## Selection of a crystal from point defects in crystals that contain strontium by its defect formation energy

The question is which of 11 point defects in crystals that contain strontium has a defect formation energy of 4.83 eV, within 0.40 eV. The defect formation energy is calculated for one candidate at a time with SevenNet-0+D3(BJ) in SevenNet.

Earlier calculations provide maximum shift of a host atom for all candidates, as summarised below.

\begin{tabular}{lrrr}
\hline
candidate & crystal structure & defect & max. shift of a host atom (Å) \\
\hline
SrCaF4 & R-3m & F vacancy (10-fold site), cell of 23 atoms & 0.24 \\
SrZnSbF & P4/nmm & F vacancy, cell of 31 atoms & 0.17 \\
Sr2Ta2O7 & Fd-3m & Sr vacancy, cell of 43 atoms & 0.12 \\
SrHfO3 & Pnma & O vacancy (site 1 of 2), cell of 39 atoms & 0.15 \\
BaSrHf2O6 & Cmmm & Sr interstitial, cell of 31 atoms & 1.21 \\
Ba3SrTa2O9 & P-3m1 & O vacancy (6-fold site), cell of 29 atoms & 0.43 \\
SrSO3 & P2\_1/m & Li interstitial, cell of 31 atoms & 0.28 \\
SrN6 & Fddd & O interstitial, cell of 57 atoms & 0.85 \\
Sr2NCl & R-3m & Cl vacancy, +1\% biaxial strain in the (0001) plane, cell of 27 atoms & 0.03 \\
SrBi2O6 & P-31m & Bi interstitial, cell of 28 atoms & 2.02 \\
NaSrIn3P4 & P-43m & P-on-In antisite, cell of 36 atoms & 0.46 \\
\hline
\end{tabular}

Previous results on point defects in crystals that contain strontium were used as a guide. For these, a larger maximum shift of a host atom has mostly been accompanied by a lower defect formation energy.

1. Starting with the Li interstitial in SrSO3, a value of -0.89 eV is found.
2. To bring the result up, the Cl vacancy in Sr2NCl was tried, having a smaller maximum shift of a host atom of 0.03 Å. It gives 4.72 eV.

The result lies within tolerance, so this is the crystal being searched for.